**Screening crystals that contain fluorine for a specified minimum direct gap**

The aim here is to identify, among 12 crystals that contain fluorine, a crystal whose minimum direct gap equals 1.8 eV within 0.2 eV. Candidates are calculated one after another with LDA in VASP. The geometries were not optimised in this step, having previously been relaxed with r2SCAN. The mean atomic mass of each candidate, already known, is listed in the following table.

```
candidate	structure	mean atomic mass (u)
PbF2	Pnma	81.73
ZnPbF4	Cmc2_1	58.10
CsRbPdBr5F	Imm2	82.59
BaZnF4	Cmc2_1	46.45
K3SiF7	P4/mbm	25.31
RbAsF6	R-3	34.30
NaMgF3	Pnma	20.86
Ba2CdSe2F2	P-4m2	83.29
BaYSe2F	P4/mmm	80.64
Li2GeF6	P321	22.28
Li2PbF6	P321	37.23
YOF	P4/nmm	41.30
```

Earlier results for crystals that contain fluorine show that those with a higher mean atomic mass mostly have a smaller minimum direct gap, and this guides the choice of candidates. The first calculation, for ZnPbF4, gives a minimum direct gap of 4.7 eV. To lower the result, the search moves to a higher mean atomic mass, selecting Ba2CdSe2F2 (83.29 u). The value obtained is 1.7 eV. This crystal is therefore the one sought, and the search ends.